We determine, with LDA calculations in SIESTA, the thickness of a film with (001) faces that brings the mean nearest-neighbour distance of BaSi (Cmcm) to 2.803 Å within 0.003 Å. The available settings are limited to 4.1, 10.2, 16.4 and 22.5 Å.

At 16.4 Å, the first run yields 2.863 Å. The result is too high. With only one point the direction is unknown, so the next run is at 10.2 Å, giving 2.857 Å. The last step went in the right direction but not far enough, so the next run is at 4.1 Å. It gives 2.801 Å. The result lies within the tolerance, so the search stops here.

Each run described above appears in the table below, in the order in which it was made.

| thickness (Å) | mean nearest-neighbour distance (Å) |
|---|---|
| 16.4 | 2.863 |
| 10.2 | 2.857 |
| 4.1 | 2.801 |